We sought, among 10 crystals with the rutile structure, a crystal with a volume per atom of 41.3 Å³ to within 1.0 Å³. Candidates were calculated one after another with MACE-MPA-0+D3(BJ) using MACE.

The known values of the mean atomic mass for the candidates are given in the following table.

| candidate | mean atomic mass (u) |
|---|---|
| TeI2 | 127.1 |
| SeI2 | 110.9 |
| SnO2 | 50.2 |
| ZnF2 | 34.5 |
| SI2 | 95.3 |
| MgH2 | 8.8 |
| BaH2 | 46.4 |
| HfO2 | 70.2 |
| SiO2 | 20.0 |
| TeBr2 | 95.8 |

For crystals with the rutile structure, earlier results indicate that the volume per atom is mostly larger where the mean atomic mass is higher. The search made use of this relation. The first candidate, ZnF2, gives a volume per atom of 12.0 Å³. With the value below the target, the search moved to SeI2, a crystal with a higher mean atomic mass (110.9 u), which gives 40.6 Å³. With the tolerance met, this crystal is identified as the one sought.